Which of 14 crystals of space group R3m has a density of states near the Fermi level of 0.28 states/eV per atom, to within 0.02 states/eV per atom? We calculate the density of states near the Fermi level for one candidate at a time, using PBE in CP2K. From earlier calculations we already know the volume per atom of each candidate:

| candidate | volume per atom (Å³) |
|---|---|
| CoAuSi2As2 | 17.21 |
| InBAsP | 19.62 |
| VWCO | 10.61 |
| ZnCoTeO | 17.18 |
| SiSn2C | 22.27 |
| ZrTi2MoN4 | 10.34 |
| ZrMoSiN | 14.47 |
| ZrTaSiN | 14.78 |
| Ta2V2SiC3 | 11.55 |
| AgInTe2 | 35.50 |
| Ga2In2Sb3N | 28.96 |
| ZrNb4C2N3 | 11.42 |
| Si7Ge2Pb | 22.86 |
| ZrHfCN | 12.26 |

In earlier results for crystals of space group R3m, the volume per atom and the density of states near the Fermi level mostly move in opposite directions, with a larger volume per atom going with a lower density of states near the Fermi level. This tells us which candidate to pick. We start with CoAuSi2As2, whose density of states near the Fermi level comes out as 0.63 states/eV per atom. That is too high, so we pick a crystal with a larger volume per atom: Ga2In2Sb3N, whose volume per atom is 28.96 Å³. It gives 0.27 states/eV per atom. That falls within the tolerance, so the search among the crystals is complete.